At which strain along [001] under uniaxial stress does the maximum zone-centre phonon frequency without LO shift of C (diamond) reach 1253.19 cm⁻¹, within 2.00 cm⁻¹? Calculations with PBE in Quantum ESPRESSO 7.5 answer this. Runs can be made at 0, +1.5, +3 and +4.5 % only.

The first run, at 0 %, gives 1290.88 cm⁻¹. A result that is too high at an extreme setting leaves settings on one side only. The search therefore continued with +1.5 %. This run gave 1279.27 cm⁻¹. By a linear estimate, the target lies at about +4.9 %. The run is made at +4.5 %, the nearest possible setting. It yields 1252.92 cm⁻¹. The value is within the tolerance of the target, so the search stopped.